Problem: from 15 films that contain gallium, find a crystal with an electron affinity of 2.458 eV (tolerance 0.100 eV). The electron affinity is computed with PBEsol in Quantum ESPRESSO for one candidate at a time.

For each candidate, the table lists the band gap obtained in earlier calculations.

| candidate | crystal structure | film | band gap (eV) |
|---|---|---|---|
| AlGaInSb3(010) | Imm2 | 4.4 Å | 0.831 |
| Sc2Al3Ga5N10(11-20) | – | 8 Å, Sc at the surface | 2.104 |
| AlGaIn3P5(11-20) | R3m | 4.0 Å | 1.850 |
| Al3GaBiAs3(11-20) | R3m | 10.3 Å | 0.277 |
| GaSiO3(10-11) | P-31m | 10.1 Å | 3.215 |
| AlGaSi2O7(001) | – | 9 Å, Ga at the surface | 4.064 |
| AlGa2P3(11-20) | P3m1 | 3.9 Å | 1.901 |
| GaTlSe2(100) | I4/mcm | 8.0 Å | 0.841 |
| Ga4InSbAs4(11-20) | R3m | 6.2 Å | 0.162 |
| Al2GaB3N6(10-10) | P31m | 12.8 Å | 2.442 |
| Ga2AsP(001) | C2/m | 6.7 Å | 0.567 |
| GaAs(110) | zinc blende | 12.1 Å | 0.818 |
| GaCuO2(11-20) | P6_3/mmc | 4.5 Å | 0.653 |
| GaInCu2O4(10-10) | P-3m1 | 10.9 Å | 0.403 |
| Al2Ga2InP5(11-20) | R3m | 5.9 Å | 0.442 |

For films that contain gallium, earlier results suggest that a larger band gap usually comes with a smaller electron affinity, so the choice follows that trend.

We start with GaAs(110), which gives 4.094 eV. The last value is too high. Choosing a larger band gap leads to Al2GaB3N6(10-10), with a band gap of 2.442 eV, which gives 2.470 eV. Its result lies within the tolerance, so this is the crystal that was looked for.